To find a crystal among 15 crystals with the Heusler structure that contain molybdenum with a lattice parameter a of 6.2571 Å to within 0.0200 Å, sequential MACE-MPA-0 calculations were carried out in MACE.

The previously known mean atomic mass of the candidates is tabulated below.

| candidate | mean atomic mass (u) |
|---|---|
| TaNbMo2 | 116.44 |
| Ti2AlMo | 54.67 |
| Ta2CoMo | 129.20 |
| ZrNbMo2 | 94.01 |
| NbAlMo2 | 77.95 |
| AlRuMo2 | 79.99 |
| NbWMo2 | 117.16 |
| TiTaMo2 | 105.18 |
| AlRu2Mo | 81.27 |
| AlCo2Mo | 60.20 |
| Ni2MoSn | 83.01 |
| AlNi2Mo | 60.08 |
| AlFe2Mo | 58.66 |
| TiAlMo2 | 66.69 |
| NbNiMo2 | 85.87 |

Among crystals with the Heusler structure that contain molybdenum, a higher mean atomic mass had mostly gone with a larger lattice parameter a in earlier results, and this was used to select the next candidate. The search started with AlNi2Mo and obtained 5.9108 Å. The value lay below the target, and the search moved to a higher mean atomic mass. The candidate TiTaMo2, with a mean atomic mass of 105.18 u, gave 6.4171 Å. A linear estimate based on the last two results gave a mean atomic mass of about 90.93 u. The candidate ZrNbMo2, with 94.01 u, was closest and resulted in 6.5913 Å. The result for ZrNbMo2 moved away from the target, contrary to the rule of thumb, so the mean atomic mass did not determine the outcome alone. The search continued. As the result was too high, AlCo2Mo followed, with a lower mean atomic mass of 60.20 u. It gave 5.8475 Å. The last two results, joined by a straight line, pointed to a mean atomic mass of about 78.82 u. Among those left, NbAlMo2 was closest at 77.95 u, and it gave 6.3826 Å. To lower the result, we selected TiAlMo2, whose mean atomic mass of 66.69 u was lower, and obtained 6.2620 Å. This value fell within the tolerance, so the crystal was accepted and the search was concluded.